This section concerns the biaxial strain in the (001) plane needed for the strain normal to the plane of Li3Ag3Sn2 (Pmm2) to reach −1.7 %, within a tolerance of 0.2 %. I ran PBE calculations in the unnamed plane-wave code at successive settings. Calculations can be carried out only at the following settings: -2, -1, +1 and +2 %.

The initial calculation at +1 % resulted in −0.9 %. It is known that a crystal that is stretched in a plane usually gets thinner across it. As my value so far was too high, I moved to +2 %, where the calculation gave −1.7 %. This is close enough to −1.7 % to fall within the tolerance, so no further runs were needed.